Finding a wanted effective hole mass among crystals of four elements

Using rev-vdW-DF2 in CP2K, I calculate the effective hole mass of one candidate at a time until one of 12 crystals of four elements reaches 1.99 mₑ, within 0.07 mₑ. All structures come from an earlier relaxation with PBEsol.

The following table lists the minimum direct gap for every candidate, as known from earlier calculations.

```
candidate	structure	minimum direct gap (eV)
YScAlN3	P3m1	2.57
Cd3Pb2SeS4	Imm2	1.06
YSc2InN4	P2/m	0.77
YSc2Al2N5	Immm	0.80
CaHfAl2O6	P4/mmm	2.96
Ba2ScNbO6	Pmm2	1.39
MgHfAl2O6	P4/mmm	2.89
Mg2Sn2SeS3	Pm	0.66
Sc2InBN4	P2/m	1.21
CdPb3Te2Se2	R3m	0.51
MgPb3Te2Se2	R3m	0.47
BaHfAl2O6	P4/mmm	2.56
```

For crystals of four elements, earlier results suggest that the effective hole mass is mostly larger where the minimum direct gap is larger. I let this guide the search.

1. I begin the search with Ba2ScNbO6 and obtain an effective hole mass of 1.70 mₑ.
2. Too low, so the next candidate should have a larger minimum direct gap. I pick BaHfAl2O6, with 2.56 eV, which gives 2.04 mₑ.

That matches the target of 1.99 mₑ, and I stop after two runs.